# Selection from crystals of three elements on the basis of volume per atom

We require a crystal, from 10 crystals of three elements, whose volume per atom is 13.8 Å³ (tolerance 2.0 Å³). Each candidate is calculated in turn with VASP at the PBE level. Known values of mean atomic mass for the candidates are as follows.

| candidate | mean atomic mass (u) |
|---|---|
| YAl2N3 (P3m1) | 31 |
| BaLaS (P4/mmm) | 103 |
| Cd2HgTe3 (I4/mmm) | 135 |
| LiHf2O2 (P4/mmm) | 79 |
| Rb4SrSn (F-43m) | 91 |
| Mg5ZrN2 (P4/mmm) | 30 |
| AlSiB (P-6m2) | 22 |
| Mg6CuSi (Amm2) | 30 |
| AlIn2As3 (P3m1) | 80 |
| Zn2SnN2 (Pmmm) | 55 |

For crystals of three elements, previous results indicate that the volume per atom is mostly larger where the mean atomic mass is higher. The choice of the next candidate follows this trend.

Starting with Zn2SnN2, the volume per atom comes out at 19.2 Å³.

Being too high, this points towards a lower mean atomic mass. The candidate YAl2N3, with a mean atomic mass of 31 u, gives 13.0 Å³.

That identifies the crystal sought. The search is complete after two runs.